### Tuning the volume per atom of Cd2SeS (P4/mmm) by biaxial strain in the (001) plane

Target: a volume per atom of 20.8 Å³ for Cd2SeS (P4/mmm), within 0.1 Å³. Variable: biaxial strain in the (001) plane. Method: PBEsol in VASP. The calculations can be done at -1, 0, +1 and +2 % and at no other setting.

The first run is at +1 %. It gives 21.4 Å³.

Because stretching a crystal usually gives it more volume and the current value is too high, the next setting to try is 0 %. This yields 21.1 Å³.

Draw a straight line through the last two results. It meets the target at roughly -1.0 %. Next run: -1 %, giving 20.8 Å³.

The result is close enough to the target 20.8 Å³. No further run is needed.